Finding the share of As replaced by P that gives Ga2SbAs (P3m1) a target mean nearest-neighbour distance

We search for the share of As replaced by P at which the mean nearest-neighbour distance of Ga2SbAs (P3m1) reaches 2.54 Å within 0.01 Å, computing each run with MACE-MPA-0 in MACE. The setup permits runs at 0, 33.3, 66.7 and 100 %. No intermediate or further settings enter the calculation.

The first run, at 66.7 %, gives 2.48 Å. This is too low, and one run does not show which way to go, so we make a second run at 100 %. It gives 2.46 Å. Wrong direction. The next run goes to 0 %, on the opposite side, and returns 2.54 Å. This is close enough to the target of 2.54 Å, and the protocol ends after three runs.

We collect every run from the steps above in the following table, in the order of execution.

```
share replaced (%)  mean nearest-neighbour distance (Å)
66.7                                               2.48
100                                                2.46
0                                                  2.54
```